Using SevenNet-0 in SevenNet, we calculate the surface energy of Ti2N (rutile) at several settings of the thickness of a film with (100) faces, looking for the one that gives 2.35 J/m² within 0.01 J/m². Runs are available at 5, 7.4, 9.9 and 12.4 Å and at no other settings.

The first run, at 12.4 Å, gives 2.47 J/m².

The value from the first run, made at the end of the range, is too high. The remaining settings all lie on one side, so 7.4 Å comes next. It yields 2.44 J/m².

We are closer but not there yet. A run further on, at 5 Å, gives 2.35 J/m².

That is within the tolerance, and no further runs are needed.